### Tuning the lattice parameter a of Au (fcc) by share of Au replaced by Co

This section asks which share of Au replaced by Co gives Au (fcc) a lattice parameter a of 3.7125 Å, within 0.0300 Å, and answers it with PBE calculations in VASP. Calculations can be done at 0, 25, 50, 75 and 100 % and at no other setting.

The first value, obtained at 0 %, is 4.1555 Å. A value that is too high at the outermost setting leaves a single direction open. The search therefore continues with 25 % and obtains 4.0527 Å. Moving in the same direction, since the last step did not go far enough, the next run at 50 % yields 3.8788 Å. A straight line through the last two runs reaches the target at about 74 %. The nearest setting available is 75 %, which gives 3.7025 Å. With this value the target of 3.7125 Å is met, and no further run is needed.

The runs discussed so far appear in the table below, in chronological order.

| share replaced (%) | a (Å) |
|---|---|
| 0 | 4.1555 |
| 25 | 4.0527 |
| 50 | 3.8788 |
| 75 | 3.7025 |